Here is a search problem. For Zn2Hg4Te3Se3 (Pm), at which share of Se replaced by S does the lattice parameter a come to 7.369 Å within 0.010 Å? The runs use Stillinger-Weber in LAMMPS. For this exercise, a calculation can be done at 0, 33.3, 66.7 and 100 %, but not in between or beyond these values.

We start at 0 %. The result is 7.498 Å. We began at one end of the range and got a value above the target. The search can only continue in one direction now. Trying 33.3 % gives 7.440 Å. A linear estimate from the last two runs puts the target at roughly 74 %. The nearest setting we can use is 66.7 %, which gives 7.367 Å. The result falls within the tolerance, so the search is finished after three runs.